This section locates, by PBE calculations in ABINIT, the biaxial strain in its plane for which the mean nearest-neighbour distance of NbTe2 (single layer) equals 2.813 Å within 0.001 Å. Calculations are available only at -1.2, 0, +1.2 and +2.4 %.

At 0 %, the first calculation yields 2.820 Å. The value so far is too high. Since stretching a crystal usually moves its atoms apart, the next run used -1.2 %, which gave 2.813 Å. This result lies within the tolerance, which ends the search after two runs.